# Finding a crystal with a chosen mean nearest-neighbour distance among crystals that contain indium

Consider 13 crystals that contain indium. Using LAK in VASP, we calculate the mean nearest-neighbour distance candidate by candidate until one reaches 2.44 Å within 0.03 Å.

The table below gives the mean atomic mass of each candidate, which is known in advance.

\begin{tabular}{lrr}
\hline
candidate & structure & mean atomic mass (u) \\
\hline
GaInP2 & P3m1 & 61.6 \\
GaIn3N4 & P3m1 & 58.8 \\
InN & WC type & 64.4 \\
AlIn2BN4 & Cm & 40.4 \\
In2AsP & P-4m2 & 83.9 \\
InBSbAs & R3m & 80.6 \\
GaIn2BP4 & Pm & 54.3 \\
Sc3InN4 & Pm-3m & 38.2 \\
InSb & zinc blende & 118.3 \\
Ga3InP4 & P-4m2 & 56.0 \\
Ba3Ca3InBiO2 & P-4m2 & 88.8 \\
Al2InN3 & P3m1 & 35.1 \\
AlInO3 & P6\_3/mmc & 38.0 \\
\hline
\end{tabular}

For crystals that contain indium, earlier results indicate that mean atomic mass and mean nearest-neighbour distance mostly rise together: those with a higher mean atomic mass tend to have a larger mean nearest-neighbour distance. We let this steer the search. Beginning with Sc3InN4, we find 2.29 Å. The value lies below the target, so the next candidate should have a higher mean atomic mass. We take Ga3InP4, with 56.0 u, and obtain 2.42 Å. This crystal is therefore the one we were looking for.